Runs with PET-OMAD-S in UPET are used to find the biaxial strain in its plane that brings the mean nearest-neighbour distance of TiSe2 (single layer) to 2.523 Å, within 0.001 Å. Calculations are available only at -2, -1, 0, +1 and +2 %.

A first run at 0 % yields 2.534 Å.

-2 % comes next and gives 2.523 Å. It was chosen because the value so far is too high and stretching a crystal usually moves its atoms apart.

That lies close enough to the target of 2.523 Å, and the search stops here.